We want the biaxial strain in the (0001) plane that brings the minimum direct gap of Pt2SnS6 (P-31m) to 1.43 eV, allowing 0.04 eV either way. Calculations with GLLB-SC in GPAW settle this. The crystal structures used here had been relaxed beforehand with PBE+D3(BJ). The workflow supports runs at -2, -1, 0, +1 and +2 % and at no other settings.

To begin with, we calculate at −2 % and get 1.83 eV. A first run at the outermost setting gave a value that was too high. The only way to go from there is toward the other end, so we tried −1 % next and got 1.65 eV. Drawing a straight line through the last two results puts the target at about +0.2 %. We run at 0 %, the closest setting available, and get 1.45 eV. That falls within the tolerance, which finishes the search after three runs.